Using PBEsol in VASP, we will search for the share of S replaced by Se at which the lattice parameter a of PtS (P4_2/m) comes to 6.413 Å, allowing a deviation of 0.008 Å. You cannot pick any value you like here. Runs are possible at 0, 12.5, 50, 75 and 100 %, and at no other settings.

As a first run, we take 100 %. This gives 6.709 Å. With the first run at the end of the range and its value too high, the settings on one side are all that is left. The run with 50 % gives 6.560 Å.

Using a straight line through the two latest results, the estimate is about 1 %. The closest setting we can use is 0 %, and it yields 6.397 Å. The runs at 0 % and 50 % enclose the target, so we try 12.5 % between them. The result is 6.436 Å. No setting gives a result within the tolerance. The two neighbours 0 % and 12.5 % have results on either side of the target of 6.413 Å, and 0 % is the closer of them with 6.397 Å. A straight line between the two results would meet the target at about 5 %.